Which biaxial strain in the (11-20) plane gives AlGa3P2N2 (P3m1) a mean nearest-neighbour distance of 2.0548 Å, within 0.0020 Å? Runs with PBEsol in VASP 6.6.1 settle this. The available settings are -2, -1, 0, +1 and +2 %. Runs cannot be performed anywhere else.

The first run, at 0 %, gives 2.0487 Å.
At present the value is too low. It is known that stretching a crystal usually moves its atoms apart, so the search moves to +1 %. This gives 2.0535 Å.
That is close enough to the target, so we stop here.